**Finding the pressure at which V3Ag (Cu3Au type) reaches a target density**

Problem: for V3Ag (Cu3Au type), which pressure brings the density to 7.99 g/cm³ within 0.01 g/cm³? Each trial is a PBEsol calculation in SIESTA 5.4.2. Only the settings 0, 2.5, 5 and 7.5 GPa can be used for runs.

A first run at 0 GPa yields 7.71 g/cm³. So far the result is too low, and pressure raises the density. This points to 5 GPa, which gives 7.90 g/cm³. A linear estimate gives about 7.4 GPa. The nearest setting that can be run is 7.5 GPa. It gives 7.99 g/cm³. The run at 7.5 GPa gives 7.99 g/cm³, close enough to 7.99 g/cm³. That ends the search after three runs.